## Matching a target effective hole mass within a set of crystals of space group C2

Sought: which of 9 crystals of space group C2 has an effective hole mass of 3.4 mₑ, within 0.1 mₑ. The effective hole mass is calculated with r2SCAN in VASP, one candidate at a time. A separate PBEsol relaxation preceded these calculations. The candidates and their band gap, taken from earlier calculations:

| candidate | band gap (eV) |
|---|---|
| Zr2HfTiS4O4 | 0.84 |
| LiAl4Ag3O8 | 1.73 |
| PtSn3Se2S6 | 1.08 |
| Na3LiAl4O8 | 4.56 |
| Si2GeSnO8 | 4.06 |
| Cd2Si2Sb3P | 0.81 |
| LiZnPTe2Se2 | 1.14 |
| WSnS5 | 0.36 |
| YInSi2O7 | 4.35 |

Previous results for crystals of space group C2 indicate that a larger band gap mostly comes with a larger effective hole mass. Candidates were chosen with this in mind.

A first calculation, for WSnS5, gives 0.3 mₑ. The result is too low, so a crystal with a larger band gap is taken next: Si2GeSnO8, with 4.06 eV. It gives 3.4 mₑ. With this, a crystal matching the target of 3.4 mₑ is identified. The search ends here.